The question for this entry: at which biaxial strain in the (001) plane does the strain normal to the plane of Si3Sn7 (Imm2) reach −0.97 %, within 0.20 %? We answer it with PET-OMAD-S calculations in UPET 0.3.1. The setup allows runs at -2, -1, +1 and +2 % and at nothing in between.

Our first setting is −2 %. It gives 2.77 %. The value so far is too high. Since a crystal that is stretched in a plane usually gets thinner across it, the next setting to try is −1 %, which gives 1.42 %. Fitting a straight line to the last two runs gives an estimate of about +0.8 %. We take +1 %, as close as we can get, and obtain −1.06 %. That meets the target of −0.97 % within the tolerance, so no further runs are needed.